The question is simple: for which biaxial strain in the (11-20) plane does the minimum direct gap of BaCaF4 (R-3m) come to 6.744 eV, within a margin of 0.005 eV? Calculations with PBE+D3 in VASP supply the answer. The crystal structures had already been relaxed with PBEsol before these calculations were made. The choice is limited, as the calculations can be carried out only at -0.75, 0, +0.75 and +1.5 %.

The first run, at 0 %, gives 6.785 eV. Too high, then. Since one result says nothing about the direction of change, a further run follows at +1.5 %, producing 6.697 eV. The linear estimate from the two latest runs is about +0.70 %. Running at +0.75 %, the nearest possible setting, gives 6.745 eV. That lies within the tolerance, and no further runs are needed.